Which share of In replaced by Al gives Sc3In2N5 (R-3m) a lattice parameter c of 12.56 Å, within 0.03 Å? Runs with PET-MAD-S 1.6 in UPET are used to find it. Runs are available only at 0, 25, 50, 75 and 100 %.

Run one is at 75 % and gives 12.70 Å.

This is too high. One run does not show which way to go, so a second run is made at 100 %. It gives 12.56 Å. The search finished after two runs. The last result is within the tolerance.